### Dependence of the lattice parameter a of AuSn8Sb (C222) on pressure

The aim is to find the pressure at which AuSn8Sb (C222) has a lattice parameter a of 6.4364 Å within 0.0100 Å, using r2SCAN calculations in VASP. Runs are available only at 0, 2, 4 and 8 GPa.

At 0 GPa, the starting point, the result is 6.5211 Å.

The current value is too high, and pressure usually shortens the lattice parameters. This points to 2 GPa as the next setting. It gives 6.4391 Å.

The value falls inside the tolerance, and the search ends here.